Which of the point defects in crystals that contain oxygen has the wanted defect formation energy

The question here is which of 14 point defects in crystals that contain oxygen has a defect formation energy of 16.2 eV, within 0.6 eV. The defect formation energy is calculated with PET-OMat-S+D3(BJ) in UPET, one candidate at a time. We already have the outward shift of the neighbours of every candidate from earlier calculations. These values are:

| candidate | crystal structure | defect | mean outward shift of neighbours (Å) |
|---|---|---|---|
| GeO2 | P3_221 | O vacancy, cell of 26 atoms | -0.26 |
| GaInCu2O4 | Pmma | Ga vacancy, cell of 31 atoms | 0.20 |
| CuBiSeO | P4/nmm | Se vacancy, cell of 31 atoms | -0.34 |
| ZnO | wurtzite | O vacancy, cell of 35 atoms | -0.21 |
| MgZn3O4 | P-43m | Mg-on-Zn antisite, cell of 32 atoms | -0.02 |
| Mg2ZnCdO4 | Cm | Zn vacancy, cell of 31 atoms | 0.22 |
| NbAlPb2O6 | Pmm2 | Pb vacancy, cell of 29 atoms | 0.05 |
| Ba2ZrTiO6 | Fm-3m | Zr vacancy, cell of 39 atoms | 0.10 |
| HfTi3O8 | C222 | Ti vacancy (site 1 of 2), cell of 35 atoms | 0.19 |
| LaNbSi2O8 | I-4m2 | Si vacancy (site 2 of 2), cell of 35 atoms | -0.22 |
| LaYAl2O6 | R32 | Al vacancy, cell of 39 atoms | 0.11 |
| MgHfTa2O8 | C2 | Ta vacancy (site 1 of 2), cell of 23 atoms | 0.32 |
| MgZn2O3 | P6_3mc | Zn-on-Mg antisite, cell of 48 atoms | 0.02 |
| Li2GeTeO6 | R3 | Ge vacancy, cell of 39 atoms | 0.10 |

The choice is guided by what earlier results show for point defects in crystals that contain oxygen: where the outward shift of the neighbours is larger, the defect formation energy is mostly higher as well.

1. The first candidate is the Mg-on-Zn antisite in MgZn3O4, whose defect formation energy comes out at -2.5 eV.
2. The value lies below the target. The next candidate, the Zn vacancy in Mg2ZnCdO4, has a larger outward shift of the neighbours of 0.22 Å and yields 5.8 eV.
3. Too low. Moving to a larger outward shift of the neighbours, the search takes the Ta vacancy in MgHfTa2O8, at 0.32 Å, which returns 16.3 eV.

That matches the target of 16.2 eV, so this crystal is the one sought.